### Finding the share of B replaced by Al that gives BP (zinc blende) a chosen density

What share of B replaced by Al brings the density of BP (zinc blende) to 2.755 g/cm³? We accept anything within 0.030 g/cm³ and find it with PBEsol calculations in VASP 6.6.1. The settings we can run are 0, 33.3, 66.7 and 100 %, and those are the only ones available to us.

We begin at 100 %, which gives 2.351 g/cm³. Starting at the edge of the available settings gave a value below what we want. Nothing lies past that edge, so the search can only continue inward, with 66.7 %. That run gives 2.541 g/cm³.

If we draw a straight line through the last two points, it hits the target near 29 %. So we run at 33.3 %, the closest available setting, and get 2.768 g/cm³. That is within the tolerance of the target, so the search ends here.